This search goes through 14 films with (001) faces to find one with an ionisation energy of 8.3 eV, within 0.2 eV. The ionisation energy is calculated for one candidate at a time, using r2SCAN in VASP. The crystal structures had been relaxed with PBE before these calculations.

Earlier calculations give the band gap for each candidate:

| candidate | crystal structure | film | band gap (eV) |
|---|---|---|---|
| HfTiO4(001) | P2/c | 10.2 Å | 2.61 |
| Sc2InN3(001) | – | 14 Å, In at the surface | 0.58 |
| Ba2Sr3O5(001) | – | 13 Å, Ba at the surface | 1.62 |
| Ge(001) | P4_32_12 | 5.4 Å, H-capped | 2.06 |
| ZnAs(001) | Pbca | 3.8 Å | 1.26 |
| Ba2PbO4(001) | I4/mmm | 20.1 Å | 1.46 |
| Li2CO3(001) | C2/c | 11.5 Å | 5.76 |
| Si(001) | Cmcm | 6.4 Å, H-capped | 0.97 |
| SiO2(001) | P4_32_12 | 8.8 Å | 4.15 |
| SnO2(001) | Pbcn | 5.3 Å | 1.22 |
| GeO2(001) | P4_12_12 | 9.1 Å | 2.57 |
| MgS(001) | rock salt | 13.1 Å | 3.37 |
| ZrTiO4(001) | P2/c | 10.3 Å | 2.72 |
| SnSe2(001) | Fd-3m | 8.3 Å | 0.58 |

Earlier results for films with (001) faces show that those with a larger band gap mostly have a higher ionisation energy. We use that to pick the next candidate.

Starting with SnSe2(001), we get 5.9 eV. Since that falls short, we go for a larger band gap. HfTiO4(001), with a band gap of 2.61 eV, gives 6.3 eV. To bring the value up, we choose a crystal with a larger band gap, namely SiO2(001) (4.15 eV). The result is 8.4 eV. So this crystal matches within the tolerance, and the search stops here.